We want to find, among 12 crystals that contain tungsten, one with a density of states near the Fermi level of 0.619 states/eV per atom (within 0.030 states/eV per atom). Each candidate is calculated in turn using revTPSS in VASP 6.6.1. For the structures themselves, a relaxation with r2SCAN was done first, and these calculations start from it.

The table below lists the mean atomic mass of each candidate, which is known in advance.

| candidate | structure | mean atomic mass (u) |
|---|---|---|
| RuWCN | P6_3mc | 78 |
| TaNb2Al2W3 | C2 | 122 |
| Ti2TaAl2W3 | C2 | 110 |
| WSiC2 | P3m1 | 59 |
| Nb3WMo2C3 | P3m1 | 77 |
| NbWSi2 | R-3m | 83 |
| K2ZrWO6 | P4/mmm | 45 |
| W3Mo | Cu3Au type | 162 |
| WMoO5 | I4mm | 51 |
| Pt2WMo | Pm | 167 |
| TaW2N3 | Cm | 98 |
| VWO5 | I4mm | 45 |

Among crystals that contain tungsten, the earlier results show a trend: a higher mean atomic mass mostly comes with a higher density of states near the Fermi level. This tells us where to look.

The first candidate is NbWSi2, with a density of states near the Fermi level of 0.746 states/eV per atom. That is too high, so the next candidate should have a lower mean atomic mass: WSiC2, with 59 u. It gives 0.263 states/eV per atom. Drawing a straight line through the last two points, the target corresponds to a mean atomic mass near 77 u. The nearest remaining crystal is Nb3WMo2C3 (77 u), which gives 0.371 states/eV per atom. Too low, so the next choice is RuWCN, whose mean atomic mass is higher at 78 u. The result is 0.613 states/eV per atom. That is within tolerance, so this crystal is the answer to the search.